Goal: the biaxial strain in the (001) plane at which the basal-plane product of resistivity and mean free path of CuAu (P4/mmm) reaches 7.72 ×10⁻¹⁶ Ω m², within 0.02 ×10⁻¹⁶ Ω m². Calculations with PBEsol in the unnamed plane-wave code answer this. At present, runs can be done only at 0, +0.5, +1 and +1.5 %.

At +0.5 %, the first run gives 7.58 ×10⁻¹⁶ Ω m². The value is too low, but a single run cannot tell which way to move. At +1 % we get 7.47 ×10⁻¹⁶ Ω m².

The last two runs, joined by a straight line, point to about -0.14 %. The nearest setting available is 0 %, which gives 7.73 ×10⁻¹⁶ Ω m². This is close enough to the target, and the search ends after three runs.